Identification of a crystal with a given mean nearest-neighbour distance among crystals of space group P-6m2

The question is which of 13 crystals of space group P-6m2 has a mean nearest-neighbour distance of 2.68 Å, within 0.03 Å. The mean nearest-neighbour distance is calculated for one candidate at a time with PBE+D3(BJ) in VASP 6.6.1.

The candidates are listed below with their mean atomic mass, which is known beforehand.

```
candidate   mean atomic mass (u)
ZrTeSe                     99.27
NbWS4                      67.50
AlBPN                      20.69
GaInTeS                    86.05
MoPBr                      68.94
NbMo3S8                    53.10
TaNbTe2S2                  98.86
TaBi2SbBr2                146.75
Sc2CuSeS3                  46.94
TiMoS4                     45.34
ZnSnN2                     53.03
MoSbBr                     99.20
TaBiS4                     86.36
```

Earlier results for crystals of space group P-6m2 show that those with a higher mean atomic mass mostly have a larger mean nearest-neighbour distance. This guides the choice of the next candidate.

The first calculation, for GaInTeS, yields a mean nearest-neighbour distance of 2.62 Å. Too low a result calls for a higher mean atomic mass. The candidate TaNbTe2S2, at 98.86 u, gives 2.63 Å. Being below the target, the result points to a crystal with a higher mean atomic mass. For ZrTeSe, with 99.27 u, the calculation gives 2.81 Å. Being above the target, the result points to a crystal with a lower mean atomic mass. For MoSbBr, with 99.20 u, the calculation gives 2.72 Å. The four runs made did not yield the wanted crystal. Its mean atomic mass is expected to lie between 98.86 u and 99.20 u, an estimate based on the results so far and on the rule that directed the search. Every untried candidate lies outside this interval. The closest value obtained was 2.72 Å, for MoSbBr.